Which of these 8 crystals of space group I-4m2 that contain selenium has a volume per atom of 27.66 Å³, within 0.30 Å³? We find out by running PBE in VASP on one candidate at a time. For each candidate, the mean atomic mass is already known. Here it is:

<table>
<tr><th>candidate</th><th>mean atomic mass (u)</th></tr>
<tr><td>Cd5Te3Se2</td><td>110.28</td></tr>
<tr><td>Zn5Te3Se2</td><td>86.76</td></tr>
<tr><td>CdHgTeSe</td><td>129.89</td></tr>
<tr><td>Cd5Se4S</td><td>91.00</td></tr>
<tr><td>Ga2GeTe2Se2</td><td>89.32</td></tr>
<tr><td>Sc2GeSe4</td><td>68.35</td></tr>
<tr><td>CdHg4Se5</td><td>130.96</td></tr>
<tr><td>Hg5Te3Se2</td><td>154.37</td></tr>
</table>

If we look at earlier results for crystals of space group I-4m2 that contain selenium, a higher mean atomic mass mostly comes with a larger volume per atom. We choose the next candidate with that in mind. First up is Ga2GeTe2Se2. It comes out at 25.51 Å³. That is too low, so we pick a crystal with a higher mean atomic mass: Cd5Te3Se2, at 110.28 u, which gives 33.56 Å³. Fitting a straight line to the last two results, we land at a mean atomic mass of roughly 94.92 u. Among those left, Cd5Se4S is closest with 91.00 u, and it gives 29.03 Å³. So here is where the search ends. The results so far and the rule we follow put the mean atomic mass we want between 89.32 u and 91.00 u, but none of the untried candidates falls in that window. The closest we get is Cd5Se4S's, at 29.03 Å³.